Which biaxial strain in the (11-20) plane gives Zn3CdSe2S2 (R3m) a volume per atom of 23.06 Å³? We accept results within 0.05 Å³. The calculations use LAMMPS with Stillinger-Weber. The available settings are -1.2, 0, +1.2 and +2.4 %. Runs at any other setting are not possible.

The first setting is 0 %. It gives 22.46 Å³.

The last run gives a value that is too low. The next setting follows from the fact that stretching a crystal usually gives it more volume. It is +2.4 %, and it gives 23.09 Å³.

That is within the tolerance, so the search stops here.

By interpolation, the setting for exactly 23.06 Å³ is about +2.29 %.